Which of the crystals of space group C2 that contain oxygen has the bulk modulus we want

The question is which of 12 crystals of space group C2 that contain oxygen has a bulk modulus of 100.53 GPa, within 4.00 GPa. I calculated the bulk modulus for one candidate at a time, with MACE-MPA-0 in MACE. Each candidate's formation energy is known from earlier calculations, as follows:

<table>
<tr><th>candidate</th><th>formation energy (eV/atom)</th></tr>
<tr><td>Rb2NaTi2AgO6</td><td>-2.33</td></tr>
<tr><td>Mg3ZnHg2O6</td><td>-1.73</td></tr>
<tr><td>Zr6HfGeO16</td><td>-3.32</td></tr>
<tr><td>MgCdSi4Sn2O12</td><td>-2.44</td></tr>
<tr><td>GeC3O8</td><td>-1.16</td></tr>
<tr><td>SiC3O8</td><td>-1.47</td></tr>
<tr><td>La3YTa2Nb2O16</td><td>-3.35</td></tr>
<tr><td>LuScTa2O8</td><td>-3.38</td></tr>
<tr><td>SnC3O8</td><td>-1.15</td></tr>
<tr><td>Mg3Zn2HgO6</td><td>-1.95</td></tr>
<tr><td>Si4GeC3O16</td><td>-2.04</td></tr>
<tr><td>SiSn3O8</td><td>-1.94</td></tr>
</table>

I went by a trend seen in earlier results for crystals of space group C2 that contain oxygen. Those with a higher formation energy mostly have a lower bulk modulus.

I started with SnC3O8, which gives 79.67 GPa. This falls short. SiC3O8 has a lower formation energy, -1.47 eV/atom, so I tried it next. It gives 79.30 GPa. SiC3O8 took the result further from the target. That shows the formation energy is only a rough guide. As the result is too low, we proceed to Mg3Zn2HgO6, whose formation energy of -1.95 eV/atom is lower. The calculation gives 102.68 GPa. So this is the crystal that meets 100.53 GPa.